Using SevenNet-l3i5 in SevenNet, we determined the share of Bi replaced by Sn required for the lattice parameter c of PdBi2 (C2/m) to equal 5.698 Å within 0.001 Å. Runs are available at 0, 4.17, 6.25 and 12.5 % and at no other settings.

An initial calculation at 0 % returned 5.705 Å. An extreme setting was used for the first run, and its value exceeded the target. The remaining candidates therefore all lay to one side of it. Moving to 4.17 % gave 5.699 Å. The result is within the tolerance, and no further runs were needed. In total the search took two runs.